Selecting among films with (111) faces by electron affinity

This section identifies which of 12 films with (111) faces reaches an electron affinity of 2.681 eV to within 0.100 eV. Each candidate is calculated in turn with HSE06@PBE in GPAW. Structural relaxation had been carried out with r2SCAN before the present calculations. The following table lists the band gap of the candidates, taken from earlier calculations.

```
candidate      crystal structure    film  band gap (eV)
Cs2PtI6(111)               Fm-3m   6.5 Å            1.8
SrF2(111)               fluorite   9.9 Å            8.4
Rb2S(111)           antifluorite   9.0 Å            2.6
K2Te(111)           antifluorite  19.0 Å            2.8
Cs2SnBr6(111)              Fm-3m  18.7 Å            2.6
Li2O(111)           antifluorite   7.9 Å            4.3
Rb2PtI6(111)               Fm-3m  19.3 Å            1.3
Ca2Si(111)          antifluorite   8.3 Å            1.4
Li2Se(111)          antifluorite  17.4 Å            4.0
CaF2(111)               fluorite   9.4 Å            8.7
Mg3P2(111)                 Pn-3m   3.5 Å            2.1
CdF2(111)               fluorite   9.3 Å            5.2
```

Among films with (111) faces, a larger band gap mostly goes with a smaller electron affinity, according to earlier results. The search uses this trend. Rb2S(111) is calculated first and gives an electron affinity of 1.027 eV. This is below the target, so a crystal with a smaller band gap is next: Rb2PtI6(111), with 1.3 eV. It gives 4.768 eV. Drawing a straight line through the last two points gives a band gap of about 2.0 eV for the target. Mg3P2(111), with 2.1 eV, is the nearest of those left and gives 2.692 eV. It is the crystal that was looked for, and the search ends here.